**Finding the biaxial strain in the (0001) plane at which Co2Ni3Cu2 (R3m) reaches a given mean nearest-neighbour distance**

At which biaxial strain in the (0001) plane does Co2Ni3Cu2 (R3m) have a mean nearest-neighbour distance of 2.475 Å, within 0.003 Å? The calculations below, done with MACE-MPA-0 in MACE, answer this. The setup allows runs at -3, -2, -1 and 0 % and at no other settings.

The first setting is −3 %. The result is 2.429 Å. The value so far is too low. Since stretching a crystal usually moves its atoms apart, the next run was −2 %, which gave 2.454 Å. A linear estimate through the last two runs gives about −1.2 %. −1 % is the nearest setting there, with 2.474 Å. This meets the target of 2.475 Å within the tolerance, and the search stops after three runs.